Problem: find the strain along [001] under uniaxial stress for which the calculated magnetocrystalline anisotropy energy of FeCo (CsCl type) lies within 0.0020 meV/atom of 0.0241 meV/atom. Method: rVV10, in the unnamed code. Only the following settings are available for runs: -0.8, 0, +0.8 and +1.6 %.

A first calculation at +0.8 % yields 0.0125 meV/atom. The first value lies below the target. To learn which way to move, we add a run at 0 %, giving 0.0000 meV/atom. From a straight line through the last two points we estimate +1.54 %. The closest setting available is +1.6 %, giving 0.0251 meV/atom. We have reached the target of 0.0241 meV/atom within the tolerance, which ends the search.